Among 9 crystals of space group P-3m1 that contain silicon, which one reaches a shear modulus of 14 GPa within 1 GPa? The shear modulus is calculated for a single candidate at a time, using SevenNet-0 in SevenNet. The following table summarises what earlier calculations tell us about the formation energy of each candidate.

| candidate | formation energy (eV/atom) |
|---|---|
| Ni2RuSi6 | -0.403 |
| SnSiO4 | -1.861 |
| K2Si2Sn2O7 | -2.252 |
| Co2PtSi6 | -0.475 |
| Ni2IrSi6 | -0.424 |
| Co2PdSi6 | -0.419 |
| Ni3PdSi2 | -0.551 |
| Ni3RuSi2 | -0.510 |
| K2Si2Ge2O7 | -2.236 |

Earlier results for crystals of space group P-3m1 that contain silicon show that those with a higher formation energy mostly have a lower shear modulus, and we use this to guide the choice.

1. We start with Ni2IrSi6, which gives 9 GPa.
2. The result is below the target, so we pick a crystal with a lower formation energy. Ni3PdSi2, at -0.551 eV/atom, gives 35 GPa.
3. A linear estimate from the last two results places the target near a formation energy of -0.448 eV/atom. The closest remaining candidate is Co2PtSi6, at -0.475 eV/atom, which gives 20 GPa.

After three runs, the search stops without finding the crystal. The rule behind the search places its formation energy between -0.475 eV/atom and -0.424 eV/atom, and no candidate left untried has a value there. The nearest we came was Ni2IrSi6, with 9 GPa.